At which biaxial strain in the (0001) plane does the maximum zone-centre phonon frequency without LO shift of Sr2TaBiO6 (R-3) come to 732 cm⁻¹, within 2 cm⁻¹? This is determined with PBEsol in VASP 6.6.1. Computations were restricted to 0, +1, +2 and +3 %.

A first run at 0 % gives 756 cm⁻¹. The value from the first run, made at an extreme setting, exceeds the target. The search therefore moves to the settings on one side, starting with +2 %, which gives 731 cm⁻¹. This meets the target within tolerance, which ends the search. By interpolation, the value would be exactly 732 cm⁻¹ at about +1.92 %.